In this exercise, the biaxial strain in the (0001) plane is varied until the mean nearest-neighbour distance of ZnCd5S6 (R3) equals 2.4142 Å within 0.0010 Å. The values are calculated with PBEsol using VASP 6.6.1. The admissible settings for a run are -3, -2, -1 and 0 %. No other values can be treated.

The calculation at 0 %, our starting point, gives 2.4389 Å. We know from physics that stretching a crystal usually moves its atoms apart. With the present value too high, the appropriate next setting is -1 %, and the calculation there gives 2.4303 Å. Drawing a straight line through the two most recent points, we expect the target at roughly -2.9 %. The closest setting we can use is -3 %. It gives 2.4147 Å. The result therefore meets the target within the tolerance. In total, three runs were needed.